**A target band gap among crystals that contain boron**

Goal: a band gap of 0.868 eV (tolerance 0.200 eV) among 14 crystals that contain boron. Method: SCAN in VASP 6.6.1, one candidate per run.

For each candidate, the mean nearest-neighbour distance from earlier calculations is as follows.

| candidate | structure | mean nearest-neighbour distance (Å) |
|---|---|---|
| BP | zinc blende | 1.96 |
| B5SbAs2P2 | Imm2 | 2.04 |
| AlBAs2 | R3m | 2.18 |
| LuIr3B2 | P6/mmm | 2.33 |
| ScBO3 | R-3c | 1.53 |
| Re2B | I4/mcm | 2.31 |
| B2O3 | P3_121 | 1.37 |
| Al2In4B2Sb3As5 | Amm2 | 2.37 |
| AlB3N4 | P-43m | 1.64 |
| AlBPN | P3m1 | 1.77 |
| B5SbAs4 | R3m | 2.08 |
| GaBAs2 | P-4m2 | 2.21 |
| ZrB2 | P6/mmm | 2.07 |
| Ni2BC | Amm2 | 1.80 |

Earlier results for crystals that contain boron show that those with a larger mean nearest-neighbour distance mostly have a smaller band gap. I use this to guide the choice.

My first calculation was for ScBO3. It gave 4.852 eV. Since the value exceeds the target, I took B5SbAs4, whose mean nearest-neighbour distance is larger at 2.08 Å. The result was 0.805 eV. With this result inside the tolerance, I have found the crystal, after two runs.